# Finding the strain along [010] under uniaxial stress at which Al3Ga3As2P4 (Pmm2) reaches a given minimum direct gap

Which strain along [010] under uniaxial stress gives Al3Ga3As2P4 (Pmm2) a minimum direct gap of 1.240 eV, within 0.010 eV? Runs with PBE in VASP settle the question. Calculations are available only at the following settings: -1, 0, +1 and +2 %.

Starting at 0 %, the value comes out as 1.447 eV. This is too high, and one run does not show which way to go. A second run at +1 % gives 1.342 eV. A straight line through the two latest runs gives about +2.0 %. Rounded to the nearest setting, +2 %, the run yields 1.236 eV. The target of 1.240 eV is thus met within the tolerance, and the search stops here.